Finding a chosen Debye temperature among crystals that contain sulfur

Here the question is which of 12 crystals that contain sulfur gives a Debye temperature of 112.45 K. A deviation of 10.00 K is allowed. The Debye temperature is calculated candidate by candidate, using PET-OMat-S in UPET.

The volume per atom of every candidate is known from earlier calculations. Here they are.

```json
[
  {"candidate": "MgZn2SeS2", "structure": "P3m1", "volume per atom (Å³)": 22.3},
  {"candidate": "MgPb2Se2S", "structure": "P3m1", "volume per atom (Å³)": 25.8},
  {"candidate": "Zn2CdHg3Te3S3", "structure": "Cm", "volume per atom (Å³)": 29.3},
  {"candidate": "ZnCd2HgSe2S2", "structure": "Pm", "volume per atom (Å³)": 26.6},
  {"candidate": "ZnHg8Te6S3", "structure": "P31m", "volume per atom (Å³)": 32.7},
  {"candidate": "MgHgS2", "structure": "I-42d", "volume per atom (Å³)": 24.9},
  {"candidate": "ZnBeS2", "structure": "P-4m2", "volume per atom (Å³)": 17.2},
  {"candidate": "ZrSn3S8", "structure": "R-3m", "volume per atom (Å³)": 24.3},
  {"candidate": "Mg3Zn2CdS6", "structure": "P3m1", "volume per atom (Å³)": 22.6},
  {"candidate": "CdPbSeS", "structure": "Cm", "volume per atom (Å³)": 30.4},
  {"candidate": "ZnBe3Se3S", "structure": "R3m", "volume per atom (Å³)": 18.1},
  {"candidate": "Mg4ZnTe3S2", "structure": "R3m", "volume per atom (Å³)": 28.7}
]
```

Earlier results cover crystals that contain sulfur. In them, the Debye temperature is mostly lower where the volume per atom is larger. This helps decide which candidate to try.

The first calculation is for MgZn2SeS2. It gives a Debye temperature of 306.11 K. Too high. The next candidate needs a larger volume per atom. That is CdPbSeS, at 30.4 Å³. Its result is 108.81 K. This meets the target. The crystal is CdPbSeS, with 108.81 K.